I searched for the biaxial strain in the (111) plane that gives WO3 (ReO3 type) a band gap of 1.63 eV, accepting a deviation of 0.01 eV. All runs used mBJ with VASP. Structural relaxation was carried out separately, with HSE06, prior to these calculations. Please keep in mind that only 0, +1.2, +2.4 and +3.6 % can be computed. Intermediate settings are not accessible.

At 0 %, the calculation gives 1.81 eV. Since the starting point was an extreme setting and the result was too high, the search can only move in one direction. The next candidate is +2.4 %, and it yields 1.71 eV. Linearly, the target would be reached at about +4.3 %. The nearest setting available is +3.6 %, and it yields 1.64 eV. This meets the target within the tolerance. The search is complete after three runs.